### Dependence of the density of Zr2Ti2CN3 (R3m) on strain along [0001] under uniaxial stress

The question was at which strain along [0001] under uniaxial stress the density of Zr2Ti2CN3 (R3m) comes to 6.17 g/cm³, within 0.01 g/cm³. We answered it with r2SCAN calculations in VASP. The calculations are limited to -1.2, 0, +1.2 and +2.4 %.

The initial run at 0 % resulted in 6.25 g/cm³. So far the result is too high. It is known that stretching a crystal usually lowers its density. The search therefore moves to +2.4 %. There the value is 6.18 g/cm³. This meets the tolerance. In total, the search required two runs.